At which number of layers does the ionisation energy of ZrS2 (CdI2 type) come to 6.38 eV, within 0.01 eV? Calculations with LDA in SIESTA 5.4.2 answer this. Before these calculations, the structures had been relaxed with another method, r2SCAN+D3(BJ). For this exercise, the available settings are limited to 1, 2, 3 and 5 layers.

Starting at 3 layers, the result is 6.47 eV. With the result above the target and only one run done, the direction is unclear. A run at 1 layer gives 6.51 eV. Wrong direction. On the other side, at 5 layers, the result is 6.38 eV. The target of 6.38 eV is now met within the tolerance, and the search is complete.